Looking through crystals that contain gold for a crystal with a given density

Which of 13 crystals that contain gold has a density of 11.3 g/cm³, within 0.3 g/cm³? We calculate the density one candidate at a time with PBE in VASP 6.6.1. We already have the mean atomic mass for all candidates, as listed below.

| candidate | structure | mean atomic mass (u) |
|---|---|---|
| Ta2CuAu | Pmmm | 156 |
| FeAu | R-3m | 126 |
| NaAu2 | cubic Laves | 139 |
| NiAu2O4 | I4_1/a | 74 |
| Ag5AuCl6 | R3 | 79 |
| NaCu2AuHg2I8 | F222 | 126 |
| InAg2Au | P4/mmm | 132 |
| Cd4AgAu3Sb4 | P-43m | 136 |
| Cu3Au3Sn2 | Pm | 127 |
| Al5Cu3Au2 | C2/m | 72 |
| Li4InAuPb2 | R-3m | 94 |
| CuAu2Sn | P-6m2 | 144 |
| Ag2Au2SeS | Amm2 | 120 |

We let earlier results for crystals that contain gold guide the choice. In those, the ones with a higher mean atomic mass mostly have a higher density.

We start with Ag5AuCl6, whose density comes out as 4.8 g/cm³.

Since the result is below the target, we pick a crystal with a higher mean atomic mass, namely Cd4AgAu3Sb4 (136 u). It gives 9.1 g/cm³.

Too low. We move to Ta2CuAu, whose mean atomic mass is higher at 156 u, and get 15.7 g/cm³.

Linear estimate from the last two results: a mean atomic mass of about 143 u. The nearest remaining candidate is CuAu2Sn, with 144 u, and it gives 11.7 g/cm³.

A straight line through the last two results puts the target at a mean atomic mass of about 143 u. Of the crystals left, NaAu2 comes nearest, at 139 u, and gives 11.1 g/cm³.

With this result within the tolerance, we have found our crystal after five runs in total.